Finding the biaxial strain in the (0001) plane that gives YAlO3 (R-3c) the right maximum zone-centre phonon frequency without LO shift

Calculations with PET-MAD-S 1.6 in UPET 0.3.1 are used to track down the biaxial strain in the (0001) plane at which the maximum zone-centre phonon frequency without LO shift of YAlO3 (R-3c) comes to 774.82 cm⁻¹, allowing a margin of 1.00 cm⁻¹. Because runs can only be performed at 0, +0.5, +1 and +1.5 %, the question comes down to choosing among these settings.

At +0.5 %, the opening run comes out at 765.19 cm⁻¹.

The result lies below the target. To find out which way to go, a second run is made at 0 %, and it gives 774.49 cm⁻¹.

With that, the target of 774.82 cm⁻¹ is met within the tolerance, and two runs turned out to be enough.